The minimum direct gap of crystals of space group Cm compared with a target value

Among 9 crystals of space group Cm, the question is which has a minimum direct gap of 0.9 eV, within 0.1 eV. To answer it, candidates are calculated in turn with HSE06 in VASP 6.6.1. Before these calculations, the structures had been relaxed with another method, PBEsol.

For all candidates the mean atomic mass is known beforehand. The table below gives it.

| candidate | mean atomic mass (u) |
|---|---|
| Ge3Te2S | 84.2 |
| Mg2ZnHgTe4 | 103.1 |
| Al3InAs4 | 61.9 |
| Al6As5P | 47.3 |
| Si7Ge | 33.7 |
| ZnSiO3 | 28.3 |
| Al3Ga3As4P2 | 54.3 |
| AlIn5N6 | 57.1 |
| Ge3Sn2Te4Se | 104.5 |

Earlier data on crystals of space group Cm show a tendency that helps here. Those with a higher mean atomic mass mostly have a smaller minimum direct gap, and the next candidate is chosen accordingly. First calculated is Al3Ga3As4P2, and the result is 2.0 eV. That is too high, so the next candidate has a higher mean atomic mass: Mg2ZnHgTe4, with 103.1 u. It gives 1.8 eV. Because this is too high, we try Ge3Sn2Te4Se, which has a higher mean atomic mass (104.5 u), and obtain 0.5 eV. The search stops here without a result. Applied to the results so far, the rule used in this search narrows the mean atomic mass of the wanted crystal to the interval from 103.1 u to 104.5 u. No untried candidate lies in that interval. The closest computed value is 0.5 eV, which is that of Ge3Sn2Te4Se.